At which biaxial strain in the (0001) plane does ScAlInN3 (P3m1) reach a band gap of 1.561 eV, within 0.004 eV? We answer this with PBEsol calculations in ABINIT. We can run at -1, 0, +1 and +2 % only.

At +1 %, the first result is 1.636 eV. Too high so far. To find the right direction, a second run at -1 % is made, giving 1.559 eV. Since this falls within the tolerance, no further run is needed. By interpolation, the setting for exactly 1.561 eV is about -0.95 %.